# Finding the strain along [11-20] under uniaxial stress at which CoNiMo2Si2 (R-3m) reaches a target uniaxial stress

At which strain along [11-20] under uniaxial stress does the uniaxial stress of CoNiMo2Si2 (R-3m) reach 2.24 GPa, within 0.20 GPa? This section answers the question with PBEsol calculations in GPAW. Calculations are available only at -1.5, -0.75, +0.75 and +1.5 %.

Beginning at −0.75 %, the calculation returns −1.00 GPa. So far the value is too low. It is known that more stretching needs more tensile stress. The next run accordingly used +0.75 % and obtained 1.09 GPa. From a linear estimate through the last two points, the target lies at about +1.58 %. The next run therefore uses +1.5 % and gives 2.18 GPa. This lies within the tolerance, and the search ends after three runs.